The question is at which biaxial strain in the (0001) plane the density of AlB3P2N2 (P3m1) reaches 2.766 g/cm³, within 0.010 g/cm³. I answer it with GFN1-xTB calculations in tblite. My calculations are restricted to the settings -2.4, -1.2, 0, +1.2 and +2.4 %, so I cannot evaluate any value in between.

At 0 %, the first calculation yields 2.877 g/cm³.

The last run left the value too high. Given that stretching a crystal usually lowers its density, the next setting should be +2.4 %. With it I get 2.767 g/cm³.

This is within the tolerance, so I stop here.